### Finding the share of S replaced by N that gives ScS (rock salt) a chosen lattice parameter b

At what share of S replaced by N does the lattice parameter b of ScS (rock salt) come to 3.363 Å, give or take 0.030 Å? This search answers the question with PBE calculations run in Quantum ESPRESSO 7.5. Runs are available at 0, 33.3, 66.7 and 100 % and at no other settings.

We begin at 100 % and obtain 3.189 Å.

With the starting setting at the edge of what is available and its result below the target, the search can only proceed in one direction. It moves to 33.3 %, where the calculation returns 3.645 Å.

A straight line through the last two runs reaches the target at about 75 %. The nearest available setting is 66.7 %, which gives 3.376 Å.

With this result inside the tolerance, we stop after three runs.

For reference, the runs are listed below in the order in which they were made.

```json
[
  {"share replaced (%)": 100, "b (Å)": 3.189},
  {"share replaced (%)": 33.3, "b (Å)": 3.645},
  {"share replaced (%)": 66.7, "b (Å)": 3.376}
]
```